## A crystal with a specified band gap from among crystals that contain arsenic

Calculations with GPAW at the GLLB-SC level were carried out candidate by candidate to find which of 12 crystals that contain arsenic has a band gap of 1.704 eV within 0.050 eV. The geometries were taken from earlier relaxations performed with PBEsol.

The previously known mean atomic masses of the candidates are collected in the following table.

```
candidate      structure  mean atomic mass (u)
Al2GaInAs3P         Amm2                  61.8
Li3As           P6_3/mmc                  23.9
AlInAs2            F-43m                  72.9
Ga8AsN7             P3m1                  45.7
AlInAs2             P3m1                  72.9
LiAsF6               R-3                  24.5
AlGa3AsP3             Cm                  50.5
SrZn2As2           P-3m1                  73.6
BAs          zinc blende                  42.9
AlGa4As5             I-4                  68.0
Ga4As3P               Pc                  66.8
Ga3AlAs4            Pmm2                  67.0
```

In earlier results for crystals that contain arsenic, crystals with a higher mean atomic mass mostly had a smaller band gap, which guides the selection here.

The first candidate is Ga3AlAs4, with a calculated band gap of 1.500 eV. Being too low, this led us to a candidate with a lower mean atomic mass, namely Ga4As3P (66.8 u), for which the calculation gives 1.447 eV. For Ga4As3P, the result moved away from the target rather than toward it, indicating that more than the mean atomic mass is at play. As the result is too low, Al2GaInAs3P was taken next because of its lower mean atomic mass, 61.8 u, and it gives 1.209 eV. The result for Al2GaInAs3P runs counter to the rule of thumb and lies further from the target, so the mean atomic mass does not settle the matter by itself. Being too low, this led us to a candidate with a lower mean atomic mass, namely Ga8AsN7 (45.7 u), for which the calculation gives 1.223 eV. Since the result falls short of the target, we moved to a lower mean atomic mass and calculated BAs (42.9 u), obtaining 1.726 eV. This crystal is therefore the one that was looked for, and the search ends after five runs.